The aim is to find, by calculation with LAK in VASP, the biaxial strain in the (001) plane for which the mean nearest-neighbour distance of Si (diamond) equals 2.391 Å within 0.002 Å. Calculations are available at -1.2, 0, +1.2 and +2.4 % and at no other settings.

We begin at -1.2 %, where the calculation yields 2.352 Å. It is known that stretching a crystal usually moves its atoms apart. Given a value that is too low, the search turns to +1.2 %, where the result is 2.377 Å. A linear estimate from the last two results puts the target near +2.5 %. The closest setting that can be used is +2.4 %, where the result is 2.390 Å. That is close enough to the target of 2.391 Å, so no further run is needed.